## Search over pressure for a target lattice parameter a of BeO (wurtzite)

For BeO (wurtzite), the pressure is sought at which the lattice parameter a equals 2.7091 Å to within 0.0040 Å. The runs were made in UPET 0.3.1 with PET-OMat-S. The runs are limited to 0, 5, 10 and 20 GPa, and no other settings can be calculated.

A first run was made at 0 GPa, giving 2.7172 Å. It is known that pressure usually shortens the lattice parameters. As the current value is too high, 10 GPa is chosen for the next run, and a value of 2.6761 Å is obtained. The target lies between the results at 0 GPa and 10 GPa, so 5 GPa was tried next. It gave 2.6955 Å. The search is concluded without a suitable setting being found. The target, 2.7091 Å, falls between the results for 0 GPa and 5 GPa, but both lie outside the tolerance. The best result is 2.7172 Å, obtained with 0 GPa, and the target would be reached at about 1.9 GPa by linear interpolation.